Among 11 crystals of three elements, we look for a maximum zone-centre phonon frequency without LO shift of 145 cm⁻¹, give or take 30 cm⁻¹. The candidates are calculated one after another using PBE+D3 in VASP 6.6.1.

The candidates and their mean atomic mass, which is known in advance, are as follows.

```
candidate              mean atomic mass (u)
Al2SbP (P-4m2)                         51.7
GaInSe2 (P6_3mc)                       85.6
ZnCdO2 (P3m1)                          52.4
K2BrCl (P4/mmm)                        48.4
GaAlP2 (P-4m2)                         39.7
InB3As4 (P-43m)                        55.9
B2PN (Cm)                              16.7
Mg3ZnS4 (Cmmm)                         33.3
MgGeN2 (P3m1)                          31.2
LiSbS2 (R-3m)                          48.2
CaHgBi (half-Heusler)                 149.9
```

Among crystals of three elements, a higher mean atomic mass has mostly gone with a lower maximum zone-centre phonon frequency without LO shift in earlier results, which helps us decide what to try. We start with GaInSe2, whose maximum zone-centre phonon frequency without LO shift comes out as 262 cm⁻¹. Since the result is above the target, we pick a crystal with a higher mean atomic mass, namely CaHgBi (149.9 u). It gives 138 cm⁻¹. That meets the target of 145 cm⁻¹, and this crystal is the one we were after.